# The maximum zone-centre vibration frequency of GaAs (zinc blende) as a function of share of As replaced by Sb

At which share of As replaced by Sb the maximum zone-centre vibration frequency of GaAs (zinc blende) reaches 252.6 cm⁻¹, within 2.0 cm⁻¹, is determined below by a series of PBE calculations in SIESTA. The available runs are restricted to the settings 0, 25, 50, 75 and 100 %.

At 75 %, the first run yields 223.3 cm⁻¹.
As the value is too low and its dependence on the setting is not yet known, the next run is placed at 25 %. It gives 241.2 cm⁻¹.
Since the last step did not go far enough, the setting is advanced to 0 %, which yields 253.5 cm⁻¹.
With this result the target of 252.6 cm⁻¹ is met within the tolerance, and the search ends.
Interpolation between the runs places exactly 252.6 cm⁻¹ at about 1.8 %.